Among 14 crystals that contain silicon, we search for one whose Fermi velocity equals 5.7 ×10⁵ m/s to within 0.2 ×10⁵ m/s. Each candidate is calculated in turn with optB88-vdW in SIESTA. All calculations start from crystal structures that were first relaxed with PBEsol. For every candidate, the mean atomic mass is known in advance and is given in the following table.

```
candidate              mean atomic mass (u)
CoPtSi2 (P4/mmm)                      77.55
PtIrSi (half-Heusler)                138.46
CoNiSi2 (P4/mmm)                      43.45
TiNbSi2 (Immm)                        49.24
NiPtSi (I-4m2)                        93.95
TiSi (rock salt)                      37.98
TiPtSi (half-Heusler)                 90.34
TaSiC2 (R3m)                          58.26
Ti2SiGe (P-6m2)                       49.11
CoPtSi (half-Heusler)                 94.03
NbNiSi (half-Heusler)                 59.89
CrCo2Si (Heusler)                     49.49
PdPtSi (I-4m2)                       109.86
CoRuSi2 (P4/mmm)                      54.04
```

Within crystals that contain silicon, earlier results link a higher mean atomic mass to a higher Fermi velocity in most cases, which offers a guide for the search.

Starting with CoPtSi2, we obtain a Fermi velocity of 5.2 ×10⁵ m/s. That falls short of the target, which points to a higher mean atomic mass. The next candidate is TiPtSi (90.34 u), and it yields 1.9 ×10⁵ m/s. The value for TiPtSi went away from the target rather than toward it. Clearly the mean atomic mass is not the whole story, and the search continues. Being below the target, this result leads us to PtIrSi, which has a higher mean atomic mass of 138.46 u. The calculation returns 10.5 ×10⁵ m/s. A straight line through the last two results puts the target at a mean atomic mass of about 111.60 u. Among the remaining candidates, PdPtSi comes nearest, at 109.86 u, and it gives 7.1 ×10⁵ m/s. The last two results, joined by a straight line, point to a mean atomic mass of about 98.08 u. We take CoPtSi, whose mean atomic mass of 94.03 u is closest, and obtain 5.7 ×10⁵ m/s. That crystal meets the target within the tolerance, so the search concludes here, having taken five runs.